### Selecting from films that contain yttrium by electron affinity

Which of 8 films that contain yttrium has an electron affinity of 3.44 eV, within 0.06 eV? The search answers this by calculating one candidate at a time with r2SCAN in VASP 6.6.1. These calculations start from structures relaxed with PBE. The table shows the band gap for each candidate. These values were obtained in earlier calculations.

| candidate | crystal structure | film | band gap (eV) |
|---|---|---|---|
| YCrO3(100) | Pnma | 5.6 Å | 1.331 |
| YB6(111) | Pm-3m | 4.7 Å | 0.220 |
| YN(001) | rock salt | 14.7 Å | 0.588 |
| YSc5N6(100) | C2/m | 20.6 Å | 0.241 |
| YAl2InN4(11-20) | P3m1 | 8.5 Å | 1.647 |
| Y3C2I(11-20) | P-3m1 | 7.5 Å | 0.716 |
| Y2O3(0001) | R-3c | 5.1 Å | 2.626 |
| YIrC2(110) | Amm2 | 8.5 Å | 0.354 |

Among films that contain yttrium, a larger band gap mostly goes with a smaller electron affinity. The search uses this to pick candidates.

The first candidate is Y3C2I(11-20). Its electron affinity comes out as 2.15 eV. Too low a value calls for a smaller band gap. The next candidate is YB6(111), at 0.220 eV. The result is 4.36 eV. A linear estimate gives about 0.426 eV for the band gap. Among the remaining crystals, YIrC2(110) at 0.354 eV is nearest. It gives 3.30 eV. The result is too low. So the search turns to a smaller band gap. The choice is YSc5N6(100), at 0.241 eV. Its result is 3.73 eV. The band gap of the wanted crystal is expected between 0.241 eV and 0.354 eV. This follows from the results so far and the rule used in the search. No untried candidate falls between these values. The search closes after four runs. The nearest result is that of YIrC2(110), at 3.30 eV.